**Setting the volume per atom of CdCu2SnSe4 (I-42m) by varying the biaxial strain in the (001) plane**

We look for the biaxial strain in the (001) plane that brings the volume per atom of CdCu2SnSe4 (I-42m) to 25.442 Å³, allowing a tolerance of 0.007 Å³. The calculations use CHGNet 0.3.0 in the chgnet package. Since calculations could be done at 0, +1, +2 and +3 % only, the question must be answered among these values.

Starting at 0 %, we find 25.398 Å³. The value so far is too low. Since stretching a crystal usually gives it more volume, the next setting to try is +1 %, which gives 25.438 Å³. The result is therefore acceptable and no further runs are needed.